Calculations with r2SCAN, run in VASP 6.6.1, are used to find the pressure that gives Hg4Sn2TeS5 (P3m1) a volume per atom of 22.581 Å³ within 0.060 Å³. Runs may be made at 0, 0.5, 1 and 2 GPa. No other settings are possible.

The search begins at 0 GPa, with a result of 23.115 Å³. The value obtained is too high. Physically, pressure lowers the volume per atom. The search accordingly proceeds to 0.5 GPa, with a result of 22.944 Å³.

From a straight line through the last two points, about 1.56 GPa is expected to meet the target. The nearest setting is 2 GPa, and it gives 22.471 Å³. The target is bracketed by 0.5 GPa and 2 GPa. A run at 1 GPa, which lies between them, gives 22.779 Å³. Neither 1 GPa nor 2 GPa gives a result within the tolerance, although the target of 22.581 Å³ lies between them and no setting exists between the two. Of these, 2 GPa is closer, with 22.471 Å³. By a straight line between the two results, the target would be reached at about 1.64 GPa.